At what strain along [001] under uniaxial stress does Al2CoRu (P4/mmm) reach a density of states near the Fermi level of 0.52 states/eV per atom, within 0.01 states/eV per atom? I worked it out with WC calculations in Elk. Before these calculations, the geometries had already been relaxed with PBEsol. Keep in mind that I can only compute at -3, -1.5, 0, +1.5 and +3 %.

At 0 % the first calculation gives 0.56 states/eV per atom. The value is above the target, and with a single point I can't tell the direction, so I tried -3 % next, which gives 0.61 states/eV per atom. The straight line through the last two results hits the target around +2.4 %. The closest setting is +3 %, and that gives 0.52 states/eV per atom. Since this is within the tolerance, I ended the search here.